**Finding the biaxial strain in the (100) plane that gives SnPbTe2 (P4/nmm) its target density**

This memo tracks a search: for SnPbTe2 (P4/nmm), what biaxial strain in the (100) plane brings the density to 6.79 g/cm³ within 0.01 g/cm³? Each run uses PET-OMat-S in UPET. The settings available for runs are 0, +1, +2 and +3 %, and only those.

Starting point: 0 %, which gives 7.05 g/cm³. So far the result is too high. We know that stretching a crystal usually lowers its density, so that points to +1 % as the next setting. It gives 6.96 g/cm³. The straight line through the two most recent runs hits the target around +2.9 %. At +3 %, the nearest available setting, we get 6.79 g/cm³. Good enough: it is inside the tolerance band around 6.79 g/cm³, so no further runs are needed.

The table below lists every run from this memo in the order it was carried out.

| strain (%) | density (g/cm³) |
|---|---|
| 0 | 7.05 |
| 1 | 6.96 |
| 3 | 6.79 |